The question: at which pressure does the volume per atom of PbTiO3 (cubic perovskite) reach 12.510 Å³, within 0.040 Å³? We answer it with RPBE calculations in GPAW 26.7.0. The available settings are 0, 3, 6 and 12 GPa. No other values can be run.

We start at 0 GPa. The result is 12.816 Å³. The current result is too high. We know that pressure lowers the volume per atom. So we move to 6 GPa. The result there is 12.380 Å³. A straight line through the last two runs reaches the target at about 4.2 GPa. The nearest available setting is 3 GPa. It gives 12.588 Å³. Result: no setting works. 3 GPa and 6 GPa sit next to each other and bracket 12.510 Å³. Neither is close enough. The nearest is 3 GPa at 12.588 Å³. Interpolating linearly between them gives about 4.1 GPa.